Problem: at which isotropic strain does the volume per atom of HfN (rock salt) reach 10.85 Å³, within 0.06 Å³? We answer this with calculations using LDA in the unnamed plane-wave code. The allowed settings are -3, -2.5, -2, -1.5, -1, -0.5, 0, +0.5, +1.5, +2, +2.5 and +3 %, and no others.

Step 1: run at +0.5 %. The value is 11.32 Å³. The value so far is too high. We know that a stretched lattice has more volume per atom. This tells us which side to search. The next setting is -2.5 %, and it gives 10.34 Å³. A linear estimate from the last two runs gives about -0.94 %. The nearest setting we can use is -1 %. There the value is 10.82 Å³. The tolerance is met. The search took three runs.